# Finding the pressure at which InAgS2 (R-3m) reaches a target Fermi velocity

Calculations with PBEsol in the unnamed code are used to determine the pressure at which the Fermi velocity of InAgS2 (R-3m) equals 3.721 ×10⁵ m/s, within a tolerance of 0.040 ×10⁵ m/s. The setup permits calculations at 0, 4, 8 and 16 GPa, and no other values can be chosen.

At 0 GPa, the calculation yields 3.404 ×10⁵ m/s. An extreme setting was tried first. Its result falls short of the target, which leaves settings on one side only. Next: 4 GPa, with 3.650 ×10⁵ m/s. The result approached the target but did not reach it. The next run, at 8 GPa, gives 3.838 ×10⁵ m/s. No available setting meets the tolerance. The target of 3.721 ×10⁵ m/s falls between the results for the neighbouring settings 4 GPa and 8 GPa, and the closest result is that of 4 GPa, namely 3.650 ×10⁵ m/s. Linear interpolation between the two places the target at about 5.5 GPa.